# Screening films with (100) faces that contain oxygen for a target ionisation energy

Among 10 films with (100) faces that contain oxygen, we look for an ionisation energy of 4.782 eV, allowing 0.100 eV. Candidates are calculated one after another with r2SCAN in VASP 6.6.1. For each candidate, the band gap is already known from earlier calculations:

<table>
<tr><th>candidate</th><th>crystal structure</th><th>film</th><th>band gap (eV)</th></tr>
<tr><td>CaCu2O3(100)</td><td>Pmmn</td><td>4.1 Å</td><td>0.345</td></tr>
<tr><td>HfNbNO3(100)</td><td>P2_1</td><td>9.9 Å</td><td>2.922</td></tr>
<tr><td>HfSnO4(100)</td><td>Cmmm</td><td>16.9 Å</td><td>1.912</td></tr>
<tr><td>ZrHfO4(100)</td><td>Cmmm</td><td>13.7 Å</td><td>4.153</td></tr>
<tr><td>Ca4P2O(100)</td><td>I4/mmm</td><td>4.5 Å</td><td>1.375</td></tr>
<tr><td>Ba2SnPbO6(100)</td><td>I4/m</td><td>5.9 Å</td><td>1.487</td></tr>
<tr><td>NbVBi2O8(100)</td><td>I-4m2</td><td>11.1 Å</td><td>2.881</td></tr>
<tr><td>BaZrO3(100)</td><td>I4/mcm</td><td>11.9 Å</td><td>4.033</td></tr>
<tr><td>LaLuO3(100)</td><td>P2_1/m</td><td>11.9 Å</td><td>3.744</td></tr>
<tr><td>NbVO4(100)</td><td>P-42_1m</td><td>9.4 Å</td><td>0.545</td></tr>
</table>

For films with (100) faces that contain oxygen, earlier results suggest that the ionisation energy is mostly higher where the band gap is larger, and the search follows this trend.

The first result, for NbVO4(100), is 5.647 eV.

The value is above the target. The next candidate should have a smaller band gap. CaCu2O3(100) has 0.345 eV, and it gives 4.826 eV.

That matches the target of 4.782 eV, so this is the crystal sought.